Finding the share of K replaced by Ag at which K (fcc) reaches a target mean nearest-neighbour distance

The question addressed here is which share of K replaced by Ag brings the mean nearest-neighbour distance of K (fcc) to 3.0558 Å, to within 0.0900 Å, and it is answered by a series of PBEsol calculations with VASP 6.6.1. Runs are available at 0, 25, 50, 75 and 100 % and at no other setting.

We begin at 100 %, where the calculation yields 2.8669 Å.

The extreme setting used in the first run produced a value that was too low, which leaves only one side of the range open. The run with 50 % follows and gives 3.4541 Å.

Fitting a straight line to the last two results suggests a setting of about 84 %. The run at 75 %, which is closest to this estimate, gives 3.0959 Å.

Since this falls inside the tolerance, the search ends, after three runs in total.